Which of 10 films that contain indium has an ionisation energy of 6.722 eV, within 0.070 eV? The ionisation energy is calculated for one candidate at a time with r2SCAN in the unnamed plane-wave code.

From earlier calculations, the candidates have the following band gaps.

```
candidate,crystal structure,film,band gap (eV)
In5P3N2(11-20),R3m,3.9 Å,1.8
In2CuAsSe2(100),I-4m2,4.2 Å,0.7
In4CdSb4S(11-20),R3m,9.1 Å,1.2
AlInP2(110),Pmc2_1,10.4 Å,1.9
InHO2(110),Pmn2_1,13.6 Å,2.1
ScInO3(11-20),R3c,10.9 Å,2.6
In4AsP3(11-20),P3m1,8.4 Å,1.7
In2O3(0001),R-3c,4.8 Å,1.7
Al2InN3(11-20),P3m1,4.9 Å,1.1
ScInS2(11-20),P6_3/mmc,7.3 Å,1.6
```

Among films that contain indium, a larger band gap has mostly gone with a higher ionisation energy in earlier results. The choice of candidates follows this rule.

For In2O3(0001), the first candidate, the ionisation energy comes out as 5.667 eV. Since the value is too low, InHO2(110) follows, with its larger band gap of 2.1 eV. The result is 6.756 eV. It is thus the crystal sought, found after two runs.